This entry searches 8 crystals of space group P2_13 that contain silicon for one with an elastic constant C12 of 182 GPa, allowing 2 GPa. I calculate candidates in turn with PBEsol, using VASP.

Earlier calculations already give the mean nearest-neighbour distance for every candidate. These values are collected in the following table.

| candidate | mean nearest-neighbour distance (Å) |
|---|---|
| PdSi | 2.5570 |
| OsSi | 2.3797 |
| TcSi | 2.3801 |
| IrSi | 2.4682 |
| ReSi | 2.3981 |
| FeSi | 2.2607 |
| CoSi | 2.2975 |
| RuSi | 2.3794 |

For crystals of space group P2_13 that contain silicon, earlier results suggest that a larger mean nearest-neighbour distance mostly goes with a higher elastic constant C12, and the choice of candidates follows this. CoSi is calculated first and gives 159 GPa. Too low, so I pick RuSi, whose mean nearest-neighbour distance is larger at 2.3794 Å. Its result is 182 GPa. This is the crystal that was looked for, so the search ends here.